### Finding a crystal with a chosen maximum zone-centre phonon frequency without LO shift among crystals of space group Cm

Here 10 crystals of space group Cm are checked one at a time for a maximum zone-centre phonon frequency without LO shift of 576.4 cm⁻¹, to within 20.0 cm⁻¹, using PET-OMat-S in UPET 0.3.1.

For reference, the table below gives the volume per atom of the candidates, taken from earlier calculations.

| candidate | volume per atom (Å³) |
|---|---|
| Ge2SnTe2Se | 28.5 |
| Y2In3BAs6 | 26.8 |
| Y2Sc3InAs6 | 22.7 |
| Al3Ga2As3N2 | 17.8 |
| Y3Sc2InN6 | 13.4 |
| LuScC3N6 | 11.7 |
| CoNi2Ag3 | 14.5 |
| Ga5As2P3 | 22.0 |
| GaB4P5 | 13.2 |
| Al3Ga3Sb4As2 | 27.8 |

For crystals of space group Cm, the volume per atom and the maximum zone-centre phonon frequency without LO shift have mostly moved in opposite directions in earlier results. So we pick candidates with that in mind.

We start with GaB4P5 and get 744.8 cm⁻¹. Since the result is too high, we turn to CoNi2Ag3, which has a larger volume per atom (14.5 Å³). It gives 216.4 cm⁻¹. The linear estimate is a volume per atom of about 13.6 Å³. Y3Sc2InN6, whose volume per atom is 13.4 Å³, comes nearest and gives 590.2 cm⁻¹. That matches 576.4 cm⁻¹ within the tolerance, so this is our crystal.